Our goal is an elastic constant C13 of 57.8 GPa, within 4.0 GPa, among 12 crystals of space group P3m1. We run PET-OMat-S in UPET on one candidate at a time.

From earlier calculations we already know the volume per atom of every candidate. The values are collected here:

| candidate | volume per atom (Å³) |
|---|---|
| Cu2NCl | 14.85 |
| Ga3AsN4 | 12.87 |
| Ta3Mo3Si2C4 | 12.45 |
| Co9Cu5 | 11.18 |
| YScAlN3 | 11.53 |
| In3As2P | 28.57 |
| Cd4Se3S | 28.94 |
| In3Ni2Au3Pd4 | 16.62 |
| VGaC2 | 12.22 |
| SiSn2 | 30.82 |
| Zn3SeS2 | 21.31 |
| Co6Pt2SiGe3 | 12.73 |

We can use a trend from earlier results here. For crystals of space group P3m1, those with a larger volume per atom mostly have a lower elastic constant C13. First we calculate YScAlN3 and get 82.5 GPa. Too high. We pick Cu2NCl, whose volume per atom is larger at 14.85 Å³, and obtain 24.0 GPa. A straight line through the last two results puts the target at a volume per atom of about 12.93 Å³. Among the remaining candidates, Ga3AsN4 comes nearest (12.87 Å³), and it gives 57.6 GPa. With this result, the crystal we were after has been found.